Which of these 12 crystals of three elements has a band gap of 2.7 eV, within 0.2 eV? We'll check them one by one, using HSE06 in VASP. We didn't relax the structures in this step. They'd been relaxed with PBEsol before.

For each candidate we already know the mean atomic mass. Here it is:

\begin{tabular}{lrr}
\hline
candidate & structure & mean atomic mass (u) \\
\hline
MgMoO4 & I4\_1/amd & 30.71 \\
In3P2N & I-4m2 & 70.07 \\
Ca2OsH6 & Fm-3m & 30.71 \\
YAlO3 & R32 & 32.78 \\
Al3InN4 & P3m1 & 31.47 \\
V3Ga3N8 & Pm & 33.86 \\
NaLi5Sb2 & P3m1 & 37.65 \\
In5SbAs4 & I-4m2 & 99.55 \\
Zr3TiO8 & P-4m2 & 37.46 \\
Mg4SiPb & P4/mmm & 55.42 \\
Al2GaP3 & P3m1 & 36.10 \\
MgBe3Te4 & P-43m & 70.22 \\
\hline
\end{tabular}

Earlier results on crystals of three elements tell us something. Mean atomic masses and band gaps mostly move in opposite directions there. A higher mean atomic mass points to a smaller band gap. That guides the search.

1. Let's begin with MgMoO4. We get 5.1 eV.
2. The value is too high, so we move to a higher mean atomic mass. We take In3P2N (70.07 u) and get 0.3 eV.
3. The straight line through the last two results hits the target near 50.39 u in mean atomic mass. Of the crystals left, Mg4SiPb is nearest, with 55.42 u. It comes out at 0.0 eV.
4. With Mg4SiPb we drifted away from the target. So there's more to it than the mean atomic mass. Let's continue. We're below the target, so we pick Al3InN4, whose mean atomic mass of 31.47 u is lower. That gives 2.6 eV.

This crystal fits. The search ends here.